This entry determines the thickness of a film with (010) faces at which the band gap of AlGa2N3 (Imm2) reaches 2.52 eV, within 0.02 eV, using r2SCAN calculations in GPAW 26.7.0. Relaxed structures served as input, obtained beforehand with PBE. Runs exist for 4.8, 9.5, 14.3 and 19.1 Å only.

Starting at 9.5 Å yields 2.43 eV. Since one run cannot show the direction, a second is made at 14.3 Å after this low value. It returns 2.47 eV.

The direction was right but the step too small. At 19.1 Å, further on, the result is 2.52 eV. Here the result is close enough to 2.52 eV to fall within the tolerance, which ends the search.